## Finding the biaxial strain in the (111) plane that gives RbAlO2 (Fd-3m) a chosen in-plane stress

At which biaxial strain in the (111) plane does the in-plane stress of RbAlO2 (Fd-3m) come to -2.710 GPa, within 0.400 GPa? The following runs with PET-OMAD-S in UPET 0.3.1 settle this. The available settings are -1.6, -0.8, +0.8 and +1.6 %. Calculations at any other setting cannot be requested.

The search begins with a run at -1.6 %, which gives -3.579 GPa. So far the result is too low, and more stretching needs more tensile stress. The search therefore moves to -0.8 %, on the side that corrects this, and obtains -1.766 GPa. The workflow stops here and reports that no setting reaches the target. The target of -2.710 GPa lies between the results of the adjacent settings -1.6 % and -0.8 %, and neither is within the tolerance. Of the two, -1.6 % is closer, giving -3.579 GPa. A linear estimate between them suggests about -1.22 %.